Here the search is over 13 crystals of space group I4/mmm that contain oxygen for a maximum zone-centre phonon frequency without LO shift of 470.45 cm⁻¹, allowing 20.00 cm⁻¹. The calculations are done one at a time with SevenNet-l3i5 in SevenNet 0.13.0. Here is the volume per atom for each candidate, taken from earlier calculations:

\begin{tabular}{lr}
\hline
candidate & volume per atom (Å³) \\
\hline
Sr4As2O & 28.143 \\
Mg3Cu2O5 & 9.565 \\
In2Pb3O5F2 & 16.462 \\
In2TeO2 & 17.356 \\
Ca2PbO4 & 15.614 \\
Ca2LiLaTi4O12 & 11.787 \\
Sr4P2O & 26.782 \\
Ta2PbBi2O9 & 13.975 \\
Na2BeO2 & 13.148 \\
Sr4Sb2O & 31.097 \\
La2ScO2 & 27.752 \\
Zr2Pb3O7 & 15.683 \\
Sr4Bi2O & 32.422 \\
\hline
\end{tabular}

Earlier results show that, for crystals of space group I4/mmm that contain oxygen, those with a larger volume per atom mostly have a lower maximum zone-centre phonon frequency without LO shift. The choice of candidates follows this.

The first candidate, Sr4As2O, gives 325.57 cm⁻¹.

That is too low, so the next candidate should have a smaller volume per atom: Sr4P2O, with 26.782 Å³. It gives 355.17 cm⁻¹.

Since the result is too low, I moved to a crystal with a smaller volume per atom, namely In2TeO2 (17.356 Å³), which gives 469.85 cm⁻¹.

That is within tolerance, so this crystal is the answer to the search.